### Target volume per atom for MoB (I4_1/amd): search over strain along [001] under uniaxial stress

We search for the strain along [001] under uniaxial stress that brings the volume per atom of MoB (I4_1/amd) to 10.01 Å³, allowing 0.01 Å³, using PBEsol in the unnamed plane-wave code. We can run the calculation at -4.5, -3, -1.5 and 0 %, but not at any other setting.

The first run, at -1.5 %, gives 10.08 Å³.

The value so far is too high. Since stretching a crystal usually gives it more volume, the next run moves to -3 %. It gives 10.01 Å³.

This is within the tolerance, so the search stops here.